Which of 13 crystals of three elements has an elastic constant C11 of 298.9 GPa within 10.0 GPa? Candidates are calculated one at a time with PET-OMAD-S in UPET.

Candidate mean nearest-neighbour distances from earlier calculations are tabulated below.

| candidate | structure | mean nearest-neighbour distance (Å) |
|---|---|---|
| Ti3CdC | Pm-3m | 2.267 |
| YZnAu | I4mm | 2.894 |
| Ti2AlW | P4_2/mmc | 2.501 |
| CaIn2Sn | P4/mmm | 3.254 |
| Si2BP | I-42d | 2.077 |
| MgCd2Te3 | I-4m2 | 2.800 |
| Ti2CuRu | P4mm | 2.563 |
| Mg2SeS | P-4m2 | 2.486 |
| In2HgTe4 | I-42m | 2.818 |
| AlMoN2 | R-3m | 2.040 |
| Al2NiMo | Heusler | 2.586 |
| Zn4CdS5 | I-4m2 | 2.343 |
| Si7Ge3Sn4 | R3m | 2.468 |

Earlier results for crystals of three elements show that a larger mean nearest-neighbour distance mostly goes with a lower elastic constant C11. This guides the choice among crystals of three elements. The search starts with CaIn2Sn, which gives 73.3 GPa. Since the value falls short of the target, MgCd2Te3 is chosen next for its smaller mean nearest-neighbour distance of 2.800 Å. Result: 58.4 GPa. Contrary to expectation, the result for MgCd2Te3 moved away from the target. This shows that the mean nearest-neighbour distance does not account for everything. The search continues from here. Since the value falls short of the target, Ti3CdC is chosen next for its smaller mean nearest-neighbour distance of 2.267 Å. Result: 301.7 GPa. This crystal is the one sought. The search is complete.